### Crystals of space group R3: screening by transverse speed of sound

The transverse speed of sound of 10 crystals of space group R3 is calculated one candidate at a time, with MACE-MPA-0 in MACE 0.3.16, until one comes within 0.05 km/s of 2.37 km/s.

The candidates and their known mean atomic mass are listed below.

| candidate | mean atomic mass (u) |
|---|---|
| SrHfFe2O6 | 47.38 |
| BaCo2SbAsO8 | 44.61 |
| Na2NbBiO6 | 44.39 |
| AlGaIn2Se6 | 80.02 |
| Hf2ZnHgO6 | 71.89 |
| ScTi2BiO6 | 44.57 |
| Be4InAu3 | 92.72 |
| In5BN6 | 55.75 |
| NiSnBi2O6 | 69.14 |
| LaSc3O6 | 36.98 |

Among crystals of space group R3, earlier calculations indicate that those with a higher mean atomic mass generally have a lower transverse speed of sound, and the selection was made on this basis.

1. LaSc3O6 is calculated first and gives 3.72 km/s.
2. To lower the result, a candidate with a higher mean atomic mass is selected: Hf2ZnHgO6 (71.89 u), giving 1.78 km/s.
3. A linear estimate based on the two most recent results suggests a mean atomic mass near 61.27 u. Calculated next is In5BN6, the nearest remaining at 55.75 u, giving 2.79 km/s.
4. From the last two results, a linear estimate gives a mean atomic mass of roughly 62.46 u. The nearest remaining candidate, NiSnBi2O6, has 69.14 u and gives 2.38 km/s.

This crystal is therefore the one sought.